This page records a search for the pressure at which the lattice parameter a of BP (wurtzite) comes to 3.104 Å, with a tolerance of 0.003 Å. All runs use LDA in Quantum ESPRESSO. The runs are restricted to 0, 2.5, 5, 7.5 and 10 GPa. No other settings can be used.

The first run, at 0 GPa, gives 3.160 Å.

As pressure usually shortens the lattice parameters, and the result so far is too high, 2.5 GPa is tried next. It yields 3.146 Å.

From a straight line through the last two runs, the target should lie near 10.0 GPa. A run at 10 GPa, the nearest setting on offer, gives 3.106 Å.

This meets the target of 3.104 Å within the tolerance, so no further runs are needed.